# Finding the pressure that gives K4Cd2CS2 (P4/mmm) a wanted mean nearest-neighbour distance

Using r2SCAN in the unnamed code, the mean nearest-neighbour distance of K4Cd2CS2 (P4/mmm) is calculated at several values of the pressure until it comes to 2.8221 Å, within 0.0020 Å. The available settings are 0, 0.5, 1, 1.5 and 2 GPa. Runs at other values are not possible.

Starting at 0 GPa, the value comes out as 2.8591 Å. Current value: too high. Because pressure usually brings the atoms closer together, the search moves toward 0.5 GPa. Result: 2.8464 Å. The linear estimate from the last two runs is about 1.46 GPa. The nearest setting that can be used is 1.5 GPa. It gives 2.8209 Å. The result falls within the tolerance. No further runs are needed.